I am looking for a crystal among 10 crystals of space group I-4m2 that contain antimony whose Young's modulus is 51.4 GPa, within 1.0 GPa. Each candidate is calculated in turn with PET-OMAD-S in UPET. The mean nearest-neighbour distance of each candidate is known from earlier calculations and is listed below.

```
candidate   mean nearest-neighbour distance (Å)
Al2InSbAs2                               2.5423
GaB2SbAs2                                2.2075
Al2InSbN2                                2.1028
GaIn4Sb5                                 2.7753
In2BSb2P                                 2.4508
In5Sb2P3                                 2.6190
Ga5SbAs2P2                               2.4266
In5Sb2As3                                2.7000
AlGa2SbAs2                               2.5002
AlGa4Sb5                                 2.6483
```

Earlier results for crystals of space group I-4m2 that contain antimony show that those with a larger mean nearest-neighbour distance mostly have a lower Young's modulus. This guides the choice of the next candidate.

The calculation for Al2InSbN2, the first candidate, gives 84.0 GPa.

Since the value is too high, a larger mean nearest-neighbour distance is needed. Ga5SbAs2P2 has 2.4266 Å and gives 92.7 GPa.

Ga5SbAs2P2 does not follow the rule of thumb: its result moved away from the target. So mean nearest-neighbour distance is not the whole story. The search goes on. Since the value is too high, a larger mean nearest-neighbour distance is needed. GaIn4Sb5 has 2.7753 Å and gives 51.5 GPa.

The search is complete after three runs, since this crystal is the one that was looked for.